For Si3SnO8 (C2), the share of Si replaced by Ge that gives a lattice parameter c of 7.249 Å within 0.006 Å is determined with PBEsol, using the unnamed plane-wave code. Calculations can be carried out at 0, 33.3, 66.7 and 100 % and at no other settings.

A first run is made at 100 % and gives 7.533 Å. 66.7 % was chosen next and gave 7.416 Å. It was selected because the first run, made at an extreme setting, gave a value that was too high, which leaves only the settings on one side.

A linear estimate from the last two runs places the target at about 19 %. The run is made at 33.3 %, the nearest available setting, and gives 7.248 Å. The tolerance is met, and the search is concluded after three runs.